The Young's modulus of crystals that contain indium: a search for a given value

Calculations with LDA in CP2K were made, one candidate at a time, to find which of 10 crystals that contain indium reached a Young's modulus of 29.61 GPa, within 2.00 GPa.

For each candidate, the mean nearest-neighbour distance from earlier calculations is collected in the table below.

```
candidate          mean nearest-neighbour distance (Å)
InSb (rock salt)                                2.9991
NaInBr4 (P3m1)                                  2.8328
In2TeS (Pmn2_1)                                 2.6144
Al2GaInSb4 (Cm)                                 2.6478
GaInP2 (P3m1)                                   2.4040
Ca2InSb (Amm2)                                  3.0522
In2TeSe (P6_3mc)                                2.7191
In2IBr (Amm2)                                   3.0623
In3BAs2P2 (Pmm2)                                2.2974
Al2InBiAs2 (P3m1)                               2.5441
```

Among crystals that contain indium, earlier results had shown that a larger mean nearest-neighbour distance was mostly accompanied by a lower Young's modulus. I used this to choose the next candidate. For the first candidate, InSb, the calculation gave a Young's modulus of 49.96 GPa. The value exceeded the target, and In2IBr, whose mean nearest-neighbour distance of 3.0623 Å was larger, was calculated next. It gave 29.02 GPa. This crystal therefore matched the target of 29.61 GPa, and the search was complete after two runs.